Selecting from crystals that contain cadmium by maximum zone-centre phonon frequency without LO shift

Using MACE-MPA-0 in MACE 0.3.16, the maximum zone-centre phonon frequency without LO shift is calculated for candidates from 11 crystals that contain cadmium in turn until one lies within 10.0 cm⁻¹ of 179.6 cm⁻¹.

Earlier calculations give the bulk modulus for every candidate, as shown in the following table.

| candidate | bulk modulus (GPa) |
|---|---|
| MgZn2Cd3O6 (P31m) | 101 |
| Cd5CuO6 (P31m) | 95 |
| CaLa2CdAg4 (P4/mmm) | 48 |
| Zn6Cd2Se3S5 (P3m1) | 57 |
| ZnCdHgTe3 (Cm) | 37 |
| MgZn2Cd2Te5 (R3m) | 38 |
| GaInCdTe4 (P222) | 27 |
| Cd7Se5S2 (R-3m) | 61 |
| Mg2ZnCdO4 (Amm2) | 94 |
| MgZn4CdSe6 (C2) | 51 |
| CdO (rock salt) | 123 |

In earlier results for crystals that contain cadmium, the bulk modulus and the maximum zone-centre phonon frequency without LO shift mostly rise together: a higher bulk modulus comes with a higher maximum zone-centre phonon frequency without LO shift. This is used to select candidates.

Starting with MgZn4CdSe6, the result is 270.6 cm⁻¹. The value exceeds the target, so the search moves to a lower bulk modulus. GaInCdTe4, at 27 GPa, gives 181.7 cm⁻¹. This is within the tolerance. The search ends after two runs with this crystal.